At which share of As replaced by Sb does the density of Be2SiSnAs4 (I-4) come to 5.083 g/cm³, within 0.020 g/cm³? Calculations with PET-MAD-S 1.6 in UPET are used to answer this. Only the settings 0, 25, 50, 75 and 100 % were available for the runs.

A first run is made at 25 % and gives 4.848 g/cm³.

A second run at 0 % is needed, because the value is too low and one point alone does not show the direction. It gives 4.689 g/cm³.

Moving the wrong way, the value drifted from the target, so the search turns to 50 %, which gives 4.984 g/cm³.

A straight line through the last two runs reaches the target at about 67 %. The nearest available setting is 75 %, which gives 5.081 g/cm³.

This is within the tolerance, and the search ends after four runs.